On the biaxial strain in the (001) plane required for a target minimum direct gap in Na3BiO4 (Cmmm)

At which biaxial strain in the (001) plane the minimum direct gap of Na3BiO4 (Cmmm) reaches 0.93 eV, within 0.01 eV, is determined below by a series of PBE calculations in Quantum ESPRESSO. Before these calculations, all structures were relaxed with PBEsol. The available runs are restricted to the settings -2.4, -1.6, -0.8 and 0 %.

The first run, at 0 %, gives 0.89 eV. Because the initial run was made at the extreme setting and its value was too low, the search could continue in one direction only. At -0.8 % the value is 0.93 eV. The result agrees with the target of 0.93 eV within the tolerance, so no further run is needed.